This section looks for the biaxial strain in the (100) plane that brings the band gap of Ta2O5 (Pmmn) to 2.464 eV within 0.020 eV. Each run is an LDA calculation in VASP 6.6.1. The geometries come from an earlier relaxation with r2SCAN. Calculations are limited to this set: -1.6, 0, +0.8 and +1.6 %.

Our starting point is 0 %, with a result of 2.242 eV.

Since the value is too low and one run gives no direction, we try -1.6 % next, which gives 2.031 eV.

A linear estimate from the last two runs points to about +1.68 %. We take +1.6 %, the closest available setting, and get 2.456 eV.

That falls within the tolerance, so the search is finished.

Below is the full list of runs, kept in the order in which they were made.

| strain (%) | band gap (eV) |
|---|---|
| 0 | 2.242 |
| -1.6 | 2.031 |
| 1.6 | 2.456 |